Finding the biaxial strain in the (001) plane that gives TaVO5 (P2_1/m) the wanted density

At what biaxial strain in the (001) plane does the density of TaVO5 (P2_1/m) come to 5.66 g/cm³, to within 0.01 g/cm³? I looked for it with PBEsol, run in GPAW. Any run would have to use one of -1.2, 0, +1.2 and +2.4 %.

At 0 %, the first result is 5.74 g/cm³.

Right now the value is too high. Since stretching a crystal usually lowers its density, I moved to +2.4 %. The value there is 5.58 g/cm³.

A linear estimate through the last two runs points to about +1.2 %. +1.2 % is the nearest setting available, and it gives 5.66 g/cm³.

This is close enough to 5.66 g/cm³. The search ends after three runs.